### Searching among crystals that contain molybdenum for a given formation energy

Candidates from a set of 13 crystals that contain molybdenum are calculated in turn, with PBEsol in VASP, until one has a formation energy within 0.090 eV/atom of −0.898 eV/atom.

The candidates and their known mean atomic masses are listed here.

\begin{tabular}{lrr}
\hline
candidate & structure & mean atomic mass (u) \\
\hline
TiMo3 & Immm & 83.93 \\
TaW3Mo2B2P2 & Pm & 100.79 \\
TaMo3C4 & Pm-3m & 64.61 \\
V2WMo2C5 & R-3m & 53.77 \\
Ta3WMo3 & R3m & 144.93 \\
SrMoO4 & I4\_1/a & 41.26 \\
TiMoGe & R3m & 72.15 \\
ZrMn2Ru4Mo & R-3m & 87.67 \\
Sr2FeMoO6 & Fm-3m & 42.30 \\
VMoSi4 & C2/m & 43.21 \\
CrAgMoBiO8 & I-4 & 49.40 \\
WMoC2 & Pmm2 & 75.95 \\
ZrMoCS & P-6m2 & 57.81 \\
\hline
\end{tabular}

Earlier results for crystals that contain molybdenum show that those with a higher mean atomic mass mostly have a higher formation energy. This guides the choice.

For the first candidate, TaW3Mo2B2P2, the calculated formation energy is −0.340 eV/atom. This is too high, so a crystal with a lower mean atomic mass is next: TiMo3, with 83.93 u. It gives −0.149 eV/atom. TiMo3 does not follow the expected trend, since its result lies further from the target. The mean atomic mass is not the only influence. The search is continued. To bring the value down, a candidate with a lower mean atomic mass is taken: ZrMoCS, at 57.81 u. The result is −0.849 eV/atom. The search is complete. This crystal is the one that was looked for.